Our question is this: which biaxial strain in the (0001) plane brings the band gap of GaIn3Se2S2 (P3m1) to 0.97 eV, to within 0.03 eV? To find out, we run calculations with PBE+D3(BJ) in GPAW. Only the settings -3, -2, -1 and 0 % can be used for the runs, so we have to pick from this list.

We start at 0 % and get 0.60 eV. Here is what we know so far: the first run used the end of the range, and its value is too low. The remaining settings all lie on one side of it. Trying -2 % next, we get 0.96 eV. This falls within the tolerance, so the search is finished.